## Searching films that contain cadmium for a wanted electron affinity

Here we have 8 films that contain cadmium, and we want the one whose electron affinity is 3.82 eV, give or take 0.04 eV. The electron affinity of each candidate gets calculated with PBEsol in GPAW 26.7.0, one after the other. From earlier calculations we already know the band gap of each candidate:

```
candidate          crystal structure    film  band gap (eV)
CdSiP2(11-20)                    R3m   7.8 Å            0.5
MgCdSe2(110)                   I-42d  12.7 Å            1.9
Cd2AsCl(11-20)                  P3m1   6.6 Å            1.0
CdCN2(110)                     I-42d  10.3 Å            2.2
Cd2TeS(11-20)                   P3m1   6.5 Å            1.8
Cd2P3I(001)                     C2/c   3.7 Å            1.2
CdSiAs2(11-20)                   R3m   8.2 Å            0.3
ZnBe2CdTe3Se(010)                 Cm   8.2 Å            2.1
```

Going by earlier results for films that contain cadmium, those whose band gap is larger mostly have an electron affinity that is smaller. That steers the next pick.

Starting with CdSiP2(11-20), we get an electron affinity of 4.68 eV. That is too high, so a crystal with a larger band gap comes next: MgCdSe2(110), with a band gap of 1.9 eV. It gives 4.17 eV. The result exceeds the target, and the search turns to a larger band gap. The choice is CdCN2(110), at 2.2 eV, which yields 3.80 eV. So the search is over, since this crystal is the one being looked for.